Among 9 crystals of space group R3m, which one has an effective electron mass of 0.11 mₑ (within 0.02 mₑ)? We compute candidates singly with PBEsol in Quantum ESPRESSO 7.5.

For each candidate, the table gives the band gap known from earlier calculations.

| candidate | band gap (eV) |
|---|---|
| GeC | 1.906 |
| Zn5Cd2S7 | 1.387 |
| HfC | 0.553 |
| ZrHfGe2O6 | 3.522 |
| Zn5Cd2Se7 | 0.715 |
| BaSrBrN | 1.500 |
| Zn5Cd2Te7 | 0.822 |
| Zn5Te4S | 0.503 |
| CsKZnS2O6 | 3.969 |

Earlier results on crystals of space group R3m guide the search. In that group, crystals whose band gap is larger mostly have a larger effective electron mass.

1. A first calculation for BaSrBrN yields 0.57 mₑ.
2. Too high, so we turn to a smaller band gap and pick Zn5Te4S (0.503 eV). The result is 0.12 mₑ.

The result satisfies the target 0.11 mₑ, so the search ends here. It takes two runs.